Target: a mean nearest-neighbour distance of 1.970 Å for IrO2 (rutile), within 0.001 Å, reached by adjusting the pressure. Each run is an RPBE calculation in SIESTA. No settings other than 0, 1.5, 3 and 4.5 GPa are available for runs.

First, 0 GPa is tried, giving 1.983 Å. The value so far is too high. Since pressure usually brings the atoms closer together, 3 GPa was run next. It gave 1.975 Å. A straight line through the two latest results meets the target at about 4.9 GPa. The setting 4.5 GPa is taken as nearest and gives 1.970 Å. With this, the target of 1.970 Å is matched within the tolerance. The search ends here.

The runs are collected in the following table, in the order in which they were carried out.

| pressure (GPa) | mean nearest-neighbour distance (Å) |
|---|---|
| 0 | 1.983 |
| 3 | 1.975 |
| 4.5 | 1.970 |